Finding the biaxial strain in the (001) plane for a target mean nearest-neighbour distance in Ga3In2As5 (Imm2)

At which biaxial strain in the (001) plane does the mean nearest-neighbour distance of Ga3In2As5 (Imm2) come to 2.4640 Å, within 0.0010 Å? This is answered with calculations in CP2K, using LDA. We can run calculations at the following settings only: -2.4, -1.6, -0.8 and 0 %.

A first calculation at 0 % yields 2.4713 Å.

The current value is too high. From physics, stretching a crystal usually moves its atoms apart. The search therefore moves to -0.8 %. This run gives 2.4646 Å. That meets the target of 2.4640 Å. No further runs are needed.